For Mg2SeS (P3m1), the pressure is sought that brings the mean nearest-neighbour distance to 2.480 Å, within 0.003 Å, using PBEsol calculations in SIESTA 5.4.2. No setting other than 0, 1, 2 and 4 GPa can be run.

Run one, at 2 GPa: 2.467 Å. The current value is too low, and pressure usually brings the atoms closer together. This points to 0 GPa as the next setting. It gives 2.496 Å. A straight line through the two latest results meets the target near 1.1 GPa, so the next run uses 1 GPa and gives 2.481 Å. The result lies close enough to 2.480 Å, within the tolerance, and the search is complete.

For reference, the full set of runs follows in chronological order.

| pressure (GPa) | mean nearest-neighbour distance (Å) |
|---|---|
| 2 | 2.467 |
| 0 | 2.496 |
| 1 | 2.481 |